Which biaxial strain in the (001) plane gives TeO2 (P4_32_12) the desired minimum direct gap

We ask at which biaxial strain in the (001) plane the minimum direct gap of TeO2 (P4_32_12) reaches 3.956 eV, within 0.007 eV. HSE06@PBE calculations in GPAW answer this. Before these calculations, all structures had been relaxed with PBE. Calculations are available only at -1.6, -0.8, 0, +0.8 and +1.6 %.

We start at +0.8 %. This gives 3.942 eV.

This falls short of the target. A single run gives no direction. At 0 %, the result is 3.979 eV. No setting meets the tolerance. The target of 3.956 eV lies between the results for 0 % and +0.8 %, two neighbouring settings. The closer one is +0.8 %, with 3.942 eV. A straight line between the two results reaches the target near +0.50 %.